Consider 13 crystals of space group Fddd. Using PBEsol in GPAW, we calculate the minimum direct gap candidate by candidate until one reaches 1.0 eV within 0.1 eV.

The table below lists, for each candidate, the formation energy obtained in earlier calculations.

| candidate | formation energy (eV/atom) |
|---|---|
| Na2SO4 | −1.8789 |
| Ag2SO4 | −0.8672 |
| Cs2TaAgS4 | −1.0956 |
| K2VAgTe4 | −0.5307 |
| K2VAgSe4 | −0.8192 |
| Cs2NbCuSe4 | −0.9724 |
| K2Pd3Se4 | −0.6862 |
| Cs2LiVS4 | −1.2261 |
| Cs2Pd3Se4 | −0.7393 |
| Rb2Pd3Se4 | −0.7027 |
| Rb2Pd3Te4 | −0.6179 |
| Na2Pd3Se4 | −0.5685 |
| K2VAgS4 | −0.9580 |

For crystals of space group Fddd, earlier results indicate that formation energy and minimum direct gap mostly run against each other. A higher formation energy tends to mean a smaller value of minimum direct gap, and we let this steer the search. For Na2SO4, our first candidate, the result is 5.1 eV. The value lies above the target, so the next candidate should have a higher formation energy. We take K2Pd3Se4, with −0.6862 eV/atom, and obtain 0.8 eV. The straight line through the two latest results meets the target at a formation energy of about −0.7417 eV/atom. Among the remaining crystals Cs2Pd3Se4, with −0.7393 eV/atom, is closest, and its result is 1.2 eV. This is too high, so we turn to a crystal with a higher formation energy: Rb2Pd3Se4, whose formation energy is −0.7027 eV/atom. It gives 1.0 eV. This crystal is therefore the one we were looking for.